Goal: find, among 14 crystals of four elements, a crystal with a minimum direct gap of 3.4 eV, within 0.1 eV. We run PBEsol in VASP 6.6.1 on one candidate at a time.

The table below collects the mean nearest-neighbour distance of the candidates, as found in earlier calculations.

<table>
<tr><th>candidate</th><th>structure</th><th>mean nearest-neighbour distance (Å)</th></tr>
<tr><td>TaCu3As2I2</td><td>Cmm2</td><td>2.4486</td></tr>
<tr><td>NbInPb2O6</td><td>P4/mmm</td><td>2.1505</td></tr>
<tr><td>Zn3Cd3Te4S2</td><td>Pm</td><td>2.5356</td></tr>
<tr><td>HgSiH2O4</td><td>Pmc2_1</td><td>1.3976</td></tr>
<tr><td>ScNbPb2O6</td><td>Pmm2</td><td>2.0380</td></tr>
<tr><td>Zr2SiGeO8</td><td>C2</td><td>1.7273</td></tr>
<tr><td>TiSi2SnO8</td><td>P-4m2</td><td>1.6581</td></tr>
<tr><td>Zn3CdSe2S2</td><td>R3m</td><td>2.3818</td></tr>
<tr><td>TiZnGaIr</td><td>F-43m</td><td>2.6412</td></tr>
<tr><td>MgZnCd2S4</td><td>Pm</td><td>2.4069</td></tr>
<tr><td>NbGaPb2O6</td><td>Amm2</td><td>2.0377</td></tr>
<tr><td>Sr2ZrSnO6</td><td>P4mm</td><td>2.2029</td></tr>
<tr><td>ScGaIn4N6</td><td>P3</td><td>2.0550</td></tr>
<tr><td>Zn2AlPN4</td><td>I-4</td><td>1.7797</td></tr>
</table>

For crystals of four elements, a larger mean nearest-neighbour distance has mostly gone with a smaller minimum direct gap in earlier results, so that's a useful guide here. First up is ScNbPb2O6: 2.3 eV. This is too low. A crystal with a smaller mean nearest-neighbour distance is next. This is Zr2SiGeO8, with a mean nearest-neighbour distance of 1.7273 Å. It gives 4.8 eV. A linear estimate from the last two runs points to a mean nearest-neighbour distance of around 1.9013 Å. So next is Zn2AlPN4, at 1.7797 Å, and the result is 3.5 eV. That's within the tolerance of the target, so we have found our crystal.